# The strain along [110] under uniaxial stress at which BN (zinc blende) reaches a target density

For BN (zinc blende), the strain along [110] under uniaxial stress is to be found at which the density comes to 3.498 g/cm³ ± 0.007 g/cm³. Each setting is calculated with PBE in the unnamed code. The possible settings for a run are limited to -2.4, -1.2, 0, +1.2 and +2.4 %, so the answer has to be found among these values.

Starting at +2.4 %, the result is 3.397 g/cm³.

Because stretching a crystal usually lowers its density, a result that is too low tells us which side to search next. The protocol takes +1.2 % and obtains 3.429 g/cm³.

The last two runs, joined by a straight line, point to roughly -1.4 %. The closest setting that can be used is -1.2 %, and it yields 3.494 g/cm³.

This value satisfies the tolerance, so the protocol stops at this point.

Each run mentioned above appears once in the table below, in the order of execution.

```
strain (%)  density (g/cm³)
2.4                   3.397
1.2                   3.429
-1.2                  3.494
```